The task here is to find the strain along [0001] under uniaxial stress at which HfWN2 (P-6m2) has a volume per atom of 10.577 Å³, allowing 0.010 Å³ either way. The calculations use PET-MAD-S 1.6 in UPET. For this question, I am limited to -2.4, -1.6, -0.8 and 0 %.

The first run, at 0 %, gives 10.611 Å³. My result is too high at this point. Since stretching a crystal usually gives it more volume, the next setting should be -1.6 %. It gives 10.502 Å³.

A linear estimate based on the last two runs gives about -0.50 %. Since -0.8 % is the nearest setting available, I run it and find 10.554 Å³. Between the neighbouring settings -0.8 % and 0 % the result passes 10.577 Å³, but neither of them comes within the tolerance. Of the two, -0.8 % is closer, giving 10.554 Å³. If I draw a straight line between them, it meets the target at roughly -0.48 %.